To find, among 11 cadmium-doped crystals, the one with a substitution energy of 2.72 eV, within 0.10 eV, I calculated the candidates one by one using MACE-MPA-0 in MACE.

Each candidate's distance to the site's neighbours was already available from earlier calculations, and the table below lists them.

```
candidate  crystal structure                      defect  mean distance to neighbours (Å)
In2Ag9Au              P4/mmm  Cd-doped, cell of 24 atoms                           2.9810
Li2Mg                   Cmcm  Cd-doped, cell of 36 atoms                           3.1475
AlGaIn2N4                I-4  Cd-doped, cell of 32 atoms                           2.2431
MgZnTe2                P-4m2  Cd-doped, cell of 32 atoms                           2.8674
Al3Ni                   Cmmm  Cd-doped, cell of 32 atoms                           2.7823
AlGa4N5                  R3m  Cd-doped, cell of 40 atoms                           2.1648
InGaZnO4                 R3m  Cd-doped, cell of 28 atoms                           2.1896
MgCuSn          half-Heusler  Cd-doped, cell of 24 atoms                           2.7345
GaIn2As2P               Imm2  Cd-doped, cell of 30 atoms                           2.6532
MgTiIn2N4              P-6m2  Cd-doped, cell of 32 atoms                           2.2592
InSb             zinc blende  Cd-doped, cell of 32 atoms                           2.8561
```

Earlier results for cadmium-doped crystals show that those with a larger distance to the site's neighbours mostly have a lower substitution energy, and I used this to guide the choice.

To begin with I took Cd-doped InGaZnO4, which gave 3.09 eV.

Since the result was above the target, I moved to Cd-doped MgTiIn2N4, with a larger distance to the site's neighbours of 2.2592 Å, and got 1.08 eV.

Being too low, the result pointed to a crystal with a smaller distance to the site's neighbours. That was Cd-doped AlGaIn2N4, at 2.2431 Å, with a result of 2.77 eV.

This time the result was 2.77 eV for Cd-doped AlGaIn2N4, close enough to 2.72 eV, and three runs had been enough.